To see where the maximum zone-centre phonon frequency without LO shift of SiC (zinc blende) comes to 774.7 cm⁻¹ within 3.0 cm⁻¹, I varied the pressure and calculated each case with PET-MAD-S 1.6 in UPET 0.3.1. I can't choose the setting freely. The runs can be done at 0, 5, 10 and 15 GPa and at no other values.

Starting at 10 GPa, I got a value of 797.4 cm⁻¹. Since the value was too high and one run says nothing about the direction, I checked 15 GPa too and found 819.0 cm⁻¹. From a linear estimate based on the last two results, the target should lie near 4.7 GPa. I ran the closest available setting, 5 GPa, and got 776.3 cm⁻¹. Close enough to the target, so I stopped here.